# Looking through crystals of four elements for a target volume per atom

Here is how I searched the 14 crystals of four elements for one with a volume per atom of 14.26 Å³, to within 0.60 Å³. Each volume per atom was calculated separately with MACE-MPA-0 in MACE. The mean atomic mass was known beforehand for all candidates, and I have listed it in the table below.

| candidate | structure | mean atomic mass (u) |
|---|---|---|
| GeSb2Te2Se2 | I-4m2 | 104.2 |
| CoNi2Cu4Pt | P4/mmm | 78.2 |
| LaYAl2O6 | P4/mmm | 37.8 |
| InCoAgSb | Pmn2_1 | 100.8 |
| La8Se7SO4 | P1 | 88.0 |
| BaLaZn2Ge2 | P-6m2 | 92.0 |
| ZnCdCu2O4 | Pm | 46.1 |
| TiCu2SnO6 | R3 | 39.0 |
| Li4AlAgPd2 | R-3m | 46.9 |
| TaW2Mo2C5 | P3m1 | 80.1 |
| LuSc2AlO6 | P-6m2 | 38.8 |
| CdCu2SnO4 | P-31m | 52.8 |
| AlNiRuMo | P4mm | 70.7 |
| MgCu2SiS4 | P-3m1 | 38.5 |

In earlier results for crystals of four elements, the ones with a higher mean atomic mass mostly have a larger volume per atom too, so I picked candidates with that in mind.

The search began with ZnCdCu2O4, at 13.05 Å³. Being too low, the result pointed to a crystal with a higher mean atomic mass. That was CdCu2SnO4, at 52.8 u, with a result of 14.49 Å³. This time the result was 14.49 Å³ for CdCu2SnO4, close enough to 14.26 Å³, and two runs had been enough.